We run MACE with MACE-MPA-0 on AlBPN (P3m1) and change the share of P replaced by Sb until the lattice parameter a lands on 3.19 Å, within 0.01 Å. Here the calculations cover 0, 33.3, 66.7 and 100 % and no other settings.

Running first at 100 %, we get 3.36 Å. Starting at an end of the range, we get a value that is too high. That leaves one direction to search in. 33.3 % comes next and gives 3.26 Å.

The value moves toward the target without reaching it. We step further to 0 % and get 3.19 Å. So 0 % is our answer, with 3.19 Å. It takes three runs to get there.